### A target band gap among crystals that contain magnesium

The task is to find which of 11 crystals that contain magnesium has a band gap of 2.3 eV, within 0.1 eV. The band gap is calculated for one candidate at a time, with revPBE in Quantum ESPRESSO 7.5. The following list gives the known mean atomic mass for all candidates.

```
candidate           mean atomic mass (u)
Mg2AlPd (F-43m)                     45.5
MgSiN2 (Pna2_1)                     20.1
BaMgS2 (R-3m)                       56.4
CaMgS2 (R-3m)                       32.1
YMg (CsCl type)                     56.6
MgAu (CsCl type)                   110.6
MgS (zinc blende)                   28.2
SrMgS2 (R-3m)                       44.0
Mg3ZnO4 (Pm-3m)                     25.3
LiMg (CsCl type)                    15.6
MgAg3 (Cu3Au type)                  87.0
```

To decide which candidate to try, we rely on earlier results for crystals that contain magnesium, in which those with a higher mean atomic mass mostly have a smaller band gap.

Beginning with CaMgS2, we find a band gap of 2.9 eV. The value is too high. A higher mean atomic mass should help, so we take SrMgS2, whose mean atomic mass is 44.0 u, and obtain 2.8 eV. A straight line through the last two results puts the target at a mean atomic mass of about 103.5 u. Of the candidates left, MgAu comes nearest with 110.6 u, and it gives 0.0 eV. A linear estimate based on the last two results gives a mean atomic mass of about 55.9 u, and BaMgS2, with 56.4 u, is closest among the remaining candidates. Its result is 2.2 eV. We have therefore found the crystal in question and can stop here.